# Finding the strain along [111] under uniaxial stress that gives Si (diamond) a set volume per atom

At which strain along [111] under uniaxial stress does Si (diamond) reach a volume per atom of 20.180 Å³, within 0.030 Å³? modified Tersoff calculations in LAMMPS 22 Jul 2025 answer this. The calculations can be run at -2, -1, 0, +1 and +2 % and at no other setting.

At +2 %: 20.311 Å³.
Stretching a crystal usually gives it more volume. With the value too high, the search moves to 0 %, which gives 20.052 Å³.
Drawing a straight line through the last two results gives roughly +1.0 %. The closest setting, +1 %, yields 20.181 Å³.
This lies within the tolerance. Done after three runs.